The task is to find, among 13 crystals of space group Amm2 that contain lead, one whose transverse speed of sound is 1.4 km/s to within 0.1 km/s. Each candidate is calculated in turn with SevenNet-0 in SevenNet 0.13.0. Before starting, it helps to look at what is already known. The mean nearest-neighbour distance of each candidate has been calculated before and is given below.

| candidate | mean nearest-neighbour distance (Å) |
|---|---|
| Ba2TiPbO6 | 2.15 |
| BaHf2PbO6 | 2.20 |
| CaZr2PbO6 | 2.13 |
| Si3Ge4Pb | 2.48 |
| TiSnPb2O6 | 2.04 |
| CaHf2PbO6 | 2.13 |
| Ti2Pb2SO5 | 2.05 |
| BaPb3HF7 | 2.51 |
| Li8GePbO8 | 1.92 |
| BaSrPb2HF7 | 2.49 |
| SrHf2PbO6 | 2.17 |
| BaCaTi4Pb2O12 | 1.99 |
| SiGe6Pb | 2.53 |

Among crystals of space group Amm2 that contain lead, a larger mean nearest-neighbour distance has mostly gone with a lower transverse speed of sound in earlier results. This tells us where to look first.

We begin with Ti2Pb2SO5, which gives 2.1 km/s. The result is above the target, so the next candidate should have a larger mean nearest-neighbour distance. We take BaHf2PbO6, whose mean nearest-neighbour distance is 2.20 Å, and get 2.9 km/s. This is a reminder that mean nearest-neighbour distance is only a guide. The result for BaHf2PbO6 went the wrong way, and the search goes on. To bring the result down, we pick a crystal with a larger mean nearest-neighbour distance, namely BaPb3HF7 at 2.51 Å. The calculation gives 1.7 km/s. That is too high, so we turn to a crystal with a larger mean nearest-neighbour distance: SiGe6Pb, with 2.53 Å. It gives 1.4 km/s. So this crystal fits the target within the tolerance, and we stop here.